We want the in-plane stress of Si5GeN8 (Pm) to equal 4.4 GPa, within 0.6 GPa. The setting we vary is the biaxial strain in the (001) plane. Each run is a PBE calculation in VASP. Keep in mind that only a few settings are available. They are -1.5, -0.75, +0.75 and +1.5 %.

First we try +1.5 %. We obtain 6.2 GPa. The current value is too high. Here the physics helps, since more stretching needs more tensile stress. The next setting is therefore -0.75 %. It gives -3.3 GPa. A linear estimate from the last two runs points to about +1.07 %. We cannot use that exact value. The closest setting is +0.75 %, and it gives 3.2 GPa. We are left with two neighbouring settings, +0.75 % and +1.5 %. Their results enclose the target, 4.4 GPa. Still, neither is close enough. The best we have is +0.75 %, which gives 3.2 GPa. A linear estimate puts the target at about +1.05 %.